This section determines the strain along [001] under uniaxial stress that brings the minimum direct gap of BN (Fmm2) to 4.430 eV, to within 0.006 eV, using LDA as implemented in ABINIT. The atomic positions and cell shapes were optimized in advance with another method, rev-vdW-DF2. Calculations are available only at the settings -3, -2, -1 and 0 %.

The initial run is made at 0 % and gives 4.389 eV.
The result of the first run, made at an end of the range, is too low. Only settings on one side are left, and -2 % comes next, giving 4.448 eV.
The last two results, joined by a straight line, point to about -1.4 %. Since the nearest available setting is -1 %, the next run is made there. It gives 4.419 eV.
No available setting meets the tolerance. The settings -2 % and -1 % are neighbours, and the target of 4.430 eV lies between their results, but neither result is close enough. The closer of the two is -1 %, with 4.419 eV. A straight line between the two results reaches the target at about -1.4 %.